### Finding the pressure at which Nb (bcc) reaches a target density

The question addressed here is which pressure brings the density of Nb (bcc) to 9.148 g/cm³, to within 0.040 g/cm³, and it is answered by a series of r2SCAN calculations with VASP. The setup permits computations at 0, 5, 10 and 15 GPa, and no further settings are included in the series.

A first calculation at 0 GPa gives a value of 8.573 g/cm³.

As the current result is too low and pressure raises the density, the search continues on the side this indicates, with 5 GPa. That run gives 8.804 g/cm³.

Since the previous step was in the right direction but too short, we proceed to 10 GPa, where the result is 9.020 g/cm³.

From a straight line through the last two points, the target should lie at about 13.0 GPa. The closest setting that can be used is 15 GPa, which yields 9.224 g/cm³.

The target of 9.148 g/cm³ is bracketed by the results for 10 GPa and 15 GPa, two neighbouring settings, but both remain outside the tolerance. Of the two, 15 GPa comes closest with 9.224 g/cm³. Linear interpolation suggests that the target would be met at about 13.1 GPa.